Selection of a crystal with a prescribed Young's modulus from crystals of the Cu3Au type

The question considered is which of 10 crystals of the Cu3Au type reaches a Young's modulus of 246.7 GPa, with a tolerance of 10.0 GPa. The Young's modulus is computed candidate by candidate, with r2SCAN in VASP. The volume per atom of each candidate is known from earlier calculations and is listed below.

| candidate | volume per atom (Å³) |
|---|---|
| ScAl3 | 17.05 |
| Pt3Ru | 14.87 |
| YAl3 | 19.08 |
| ScIr3 | 15.14 |
| CaTl3 | 28.14 |
| YIn3 | 24.61 |
| ThSc3 | 26.66 |
| Ni3Ge | 11.06 |
| Mg3P | 18.62 |
| Cu3Ag | 12.97 |

For crystals of the Cu3Au type, earlier results indicate that volume per atom and Young's modulus mostly move in opposite directions. Candidates with a larger volume per atom are therefore expected to have a lower Young's modulus. The first calculation, for ScAl3, yields 183.7 GPa. Too low, so the search moves to a smaller volume per atom. Cu3Ag, with 12.97 Å³, gives 134.2 GPa. For Cu3Ag, the value departed from the target against expectation, which indicates that the volume per atom is not the only relevant factor. Since the result is below target, Ni3Ge is chosen for its smaller volume per atom of 11.06 Å³. It gives 250.0 GPa. The search therefore ends with this crystal, having required three runs in total.